## FeH2O2 (P-3m1): band gap as controlled by biaxial strain in the (0001) plane

The aim is to find the biaxial strain in the (0001) plane at which FeH2O2 (P-3m1) has a band gap of 1.670 eV (tolerance 0.006 eV). Calculations were run with LDA+U in GPAW 26.7.0. The available settings are limited to -0.8, 0, +0.8 and +1.6 %.

Run 1 is at +1.6 % and gives 1.652 eV.

An undershoot at the very first run, which used the outermost setting, leaves a single direction open. Moving one step in that direction, to +0.8 %, gives 1.683 eV. No setting meets the target. The results for the neighbouring settings +0.8 % and +1.6 % lie either side of 1.670 eV, but neither falls within the tolerance. The closer of the two is +0.8 %, at 1.683 eV, and a straight line between them reaches 1.670 eV at about +1.14 %.